Determination of the share of Sb replaced by As at which Al3GaSb3P (Amm2) attains a specified lattice parameter b

The task is to find the share of Sb replaced by As at which Al3GaSb3P (Amm2) has a lattice parameter b of 8.474 Å, to within 0.030 Å. The answer is sought through PET-MAD-S 1.6 calculations in UPET. The settings open to calculation are restricted to 0, 33.3, 66.7 and 100 %.

A first run at 33.3 % gives 8.338 Å. The value falls short of the target. As one run does not reveal the direction, 0 % is tried next, giving 8.490 Å. This falls within the tolerance of the target, so the search ends. Exactly 8.474 Å would correspond, on interpolation between the runs, to about 3.5 %.